This entry searches 9 crystals of space group P3m1 for one whose electronic permittivity is 8.996 to within 0.100. Candidates are calculated one after another with PBE, using VASP. The table below lists the band gap for each candidate, taken from earlier calculations.

\begin{tabular}{lr}
\hline
candidate & band gap (eV) \\
\hline
LiYSO & 2.23 \\
ZnBeCdS3 & 1.75 \\
YScN2 & 1.36 \\
Al2InP3 & 1.35 \\
Ba2SrTi3O9 & 2.42 \\
LaInS3 & 1.39 \\
Al3As2P & 1.42 \\
ZnBeSe2 & 2.11 \\
ZrHfGeO6 & 2.05 \\
\hline
\end{tabular}

Within crystals of space group P3m1, previous results suggest that a larger band gap usually comes with a lower electronic permittivity, so the band gap serves as a guide.

The calculation for LiYSO, the first candidate, yields an electronic permittivity of 4.448.

To bring the result up, a crystal with a smaller band gap is needed, and Al2InP3, with a band gap of 1.35 eV, gives 8.931.

The value is close enough to the target of 8.996, so the search ends with this crystal.